## Screening crystals that contain phosphorus for a given density

Target: a density of 2.798 g/cm³, within 0.300 g/cm³, among 10 crystals that contain phosphorus. Candidates are computed one by one using LAK in VASP 6.6.1.

The mean atomic mass is already known for all candidates:

| candidate | structure | mean atomic mass (u) |
|---|---|---|
| AlInP2 | Pmn2_1 | 51 |
| Ta2PC | P6_3/mmc | 101 |
| Al2BP3 | I-4m2 | 26 |
| Al2AsP | P-3m1 | 40 |
| Ga2AsP | P-4m2 | 61 |
| Mg2P2O7 | C2/m | 20 |
| MgBe2P2 | P-3m1 | 21 |
| AlIn3P4 | Pm | 62 |
| TaNbAsP | Imm2 | 95 |
| InBP2 | P-4m2 | 47 |

Earlier results for crystals that contain phosphorus show that those with a higher mean atomic mass mostly have a higher density, which guides the choice.

Starting with InBP2, the density comes out as 4.238 g/cm³.

Above the target, hence Al2AsP next, whose mean atomic mass of 40 u is lower. Result: 3.885 g/cm³.

Since the value is too high, we pick Al2BP3 with its lower mean atomic mass (26 u) and obtain 2.474 g/cm³.

After three runs, the search stops without a find. Going by the results and the search rule, the mean atomic mass should be between 26 u and 40 u, and none of the remaining candidates has a value in that range. The closest was Al2BP3, with 2.474 g/cm³.